We now ask which of 10 crystals of space group P-1 has a minimum direct gap of 3.12 eV, within 0.10 eV. The minimum direct gap is calculated with DD-RSH-CAM in VASP 6.6.1, one candidate at a time. All structures had first been relaxed with r2SCAN+D3(BJ), and the calculations were then done on those structures.

Each candidate comes with a known mean atomic mass, listed here.

| candidate | mean atomic mass (u) |
|---|---|
| HgH4C3NCl2 | 29.6 |
| H4C8N | 8.8 |
| PTeH2C8F3 | 20.9 |
| HgH4C3I2N | 46.2 |
| HgH4C3NF2 | 26.6 |
| H2C9S2N2Cl2 | 16.1 |
| PH2SeC8F3 | 17.7 |
| C8NCl4 | 19.4 |
| HgH4C3Br2N | 37.7 |
| PH2C8SF3 | 14.5 |

In earlier results for crystals of space group P-1, crystals whose mean atomic mass is higher mostly have a minimum direct gap that is larger. This gives us a reasonable order in which to try the candidates. We start the search with HgH4C3I2N and obtain 4.56 eV. This is too high, so we turn to a crystal with a lower mean atomic mass: HgH4C3NCl2, whose mean atomic mass is 29.6 u. It gives 5.77 eV. The result for HgH4C3NCl2 moved away from the target, against the rule of thumb, so the mean atomic mass is not all that counts. We continue the search. We are above the target, and a crystal with a lower mean atomic mass comes next: H4C8N, at 8.8 u. Its result is 3.12 eV. This crystal is the one we were looking for, so the search ends here.